# Finding the biaxial strain in the (001) plane that gives SrTiMnSe4 (Imma) a chosen in-plane stress

Calculations with PET-OMat-S in UPET are used to find the biaxial strain in the (001) plane at which the in-plane stress of SrTiMnSe4 (Imma) comes to −2.2 GPa, within 0.2 GPa. Runs are possible at -3, -1.5, +1.5 and +3 %, and not at any setting in between.

The result of the first run, at +3 %, is 1.9 GPa.

Here the value is too high, and more stretching needs more tensile stress. This points to +1.5 % as the next setting, which yields 0.9 GPa.

The last two results, joined by a straight line, reach the target at about −3.2 %. A run at −3 %, the nearest setting, gives −2.2 GPa.

This meets the target of −2.2 GPa within the tolerance, and no further runs are needed.

All runs from the preceding steps appear in the table below, kept in the order in which they were made.

<table>
<tr><th>strain (%)</th><th>in-plane stress (GPa)</th></tr>
<tr><td>3</td><td>1.9</td></tr>
<tr><td>1.5</td><td>0.9</td></tr>
<tr><td>−3</td><td>−2.2</td></tr>
</table>